### Finding the pressure that gives BiPO4 (Cmcm) a chosen minimum direct gap

For BiPO4 (Cmcm), we search for the pressure that brings the minimum direct gap to 4.062 eV, accepting any result within 0.010 eV. All runs use PBEsol in SIESTA. Runs are available at 0, 3, 6 and 12 GPa and at no other settings.

A first calculation at 0 GPa returns 3.867 eV. With the starting setting at the edge of what is available and its result below the target, the search can only proceed in one direction. It moves to 3 GPa, where the calculation returns 3.982 eV.

A straight line through the last two runs reaches the target at about 5.1 GPa. The nearest available setting is 6 GPa, which gives 4.056 eV. With this result inside the tolerance, we stop after three runs.

Each of the runs above appears in the table below, in the order it was made.

\begin{tabular}{lr}
\hline
pressure (GPa) & minimum direct gap (eV) \\
\hline
0 & 3.867 \\
3 & 3.982 \\
6 & 4.056 \\
\hline
\end{tabular}